For Ge (R-3), we want the share of Ge replaced by Si that gives a mean nearest-neighbour distance of 2.393 Å within 0.006 Å. Calculations with r2SCAN in VASP 6.6.1 settle this. The set of possible settings is limited to 0, 12.5, 50, 87.5 and 100 %.

Our first run is at 87.5 %. It yields 2.355 Å. Too low so far, and with one point the direction is unknown. The run at 12.5 % gives 2.447 Å. A linear estimate from the last two runs puts the target near 57 %. We run at 50 %, the closest setting available, and get 2.390 Å. The result lies within the tolerance, and the search is done after three runs.